Below, the biaxial strain in the (001) plane is varied for GaAlN2 (Cm) until its volume per atom lies within 0.03 Å³ of 11.47 Å³. The calculations were done in VASP with PBE. Results can be looked up for the settings -2, -1, 0, +1 and +2 %, but not for any intermediate setting.

Starting at 0 %, we obtain 11.19 Å³. At this point the result is too low. It is known that stretching a crystal usually gives it more volume. The search therefore continues with +2 %, and the value becomes 11.48 Å³.

This meets the target within the tolerance. In total the search took two runs. For an exact value of 11.47 Å³, interpolation between the runs gives about +1.93 %.